Matching a wanted change in volume per atom within nickel-doped crystals that contain tungsten

The 8 nickel-doped crystals that contain tungsten are searched for a change in volume per atom of -0.8 %, within 0.1 %, by calculating one candidate at a time with MACE-MPA-0 in MACE.

Earlier calculations provide the distance to the site's neighbours of every candidate, listed below.

```
candidate	crystal structure	defect	mean distance to neighbours (Å)
Ti3WSi8	Amm2	Ni-doped, cell of 36 atoms	2.50
WSi2	I4/mmm	Ni-doped, cell of 27 atoms	2.60
Rh3W	P6_3/mmc	Ni-doped, cell of 24 atoms	2.70
CoWP	Pnma	Ni-doped, cell of 24 atoms	2.26
Ru6WMo	P-6m2	Ni-doped, cell of 24 atoms	2.71
Al5CuWMo	P4/mmm	Ni-doped, cell of 32 atoms	2.67
CrWSi2Ge2	Amm2	Ni-doped, cell of 36 atoms	2.62
W4Si7Ge	Amm2	Ni-doped, cell of 36 atoms	2.61
```

For nickel-doped crystals that contain tungsten, earlier results link a larger distance to the site's neighbours mostly to a smaller change in volume per atom. The search uses this to choose candidates. For Ni-doped Ru6WMo, the first candidate, the change in volume per atom is -1.0 %. To bring the value up, Ni-doped Al5CuWMo with a smaller distance to the site's neighbours (2.67 Å) is calculated next: -0.1 %. The last two results, joined by a straight line, reach the target at a distance to the site's neighbours of about 2.70 Å. Of the remaining crystals, Ni-doped Rh3W with 2.70 Å is closest. It gives -0.7 %. The target of -0.8 % is met by Ni-doped Rh3W, with -0.7 %, after three runs.